# Crystals that contain rhenium screened for a target density

One candidate at a time, PBEsol calculations in VASP are used to find which of 17 crystals that contain rhenium reaches a density of 19.9 g/cm³, to within 0.6 g/cm³. Known mean atomic masses of the candidates:

```json
[
  {"candidate": "Re3N (P-6m2)", "mean atomic mass (u)": 143.2},
  {"candidate": "NbReSi2Ge2 (Cm)", "mean atomic mass (u)": 80.1},
  {"candidate": "Re2WO9 (P4/mmm)", "mean atomic mass (u)": 58.4},
  {"candidate": "Nb2Re (Fmmm)", "mean atomic mass (u)": 124.0},
  {"candidate": "CsReS4 (I4_1/amd)", "mean atomic mass (u)": 74.6},
  {"candidate": "AgRe2 (Fmmm)", "mean atomic mass (u)": 160.1},
  {"candidate": "Ca3MnReO7 (I4mm)", "mean atomic mass (u)": 39.4},
  {"candidate": "NbRe3Te4S4 (R3m)", "mean atomic mass (u)": 107.5},
  {"candidate": "ReWPb2O6 (Fm-3m)", "mean atomic mass (u)": 88.0},
  {"candidate": "Ti4Fe3Re (Im-3m)", "mean atomic mass (u)": 68.2},
  {"candidate": "CrReO6 (P4mm)", "mean atomic mass (u)": 41.8},
  {"candidate": "Re2MoO9 (P-3m1)", "mean atomic mass (u)": 51.0},
  {"candidate": "Re3W (P-6m2)", "mean atomic mass (u)": 185.6},
  {"candidate": "Re2SbS2 (P2_1/m)", "mean atomic mass (u)": 111.7},
  {"candidate": "Re2Si (I4/mmm)", "mean atomic mass (u)": 133.5},
  {"candidate": "Li2IrReO6 (R3)", "mean atomic mass (u)": 48.8},
  {"candidate": "CoReP (Pnma)", "mean atomic mass (u)": 92.0}
]
```

Among crystals that contain rhenium, earlier results indicate that a higher mean atomic mass mostly goes with a higher density. The choice of candidates was guided by this.

CoReP is calculated first: 13.2 g/cm³. Below target, hence a candidate with a higher mean atomic mass: Re3N (mean atomic mass 143.2 u) gives 19.6 g/cm³. This result meets the target of 19.9 g/cm³, so the crystal sought has been found, after two runs.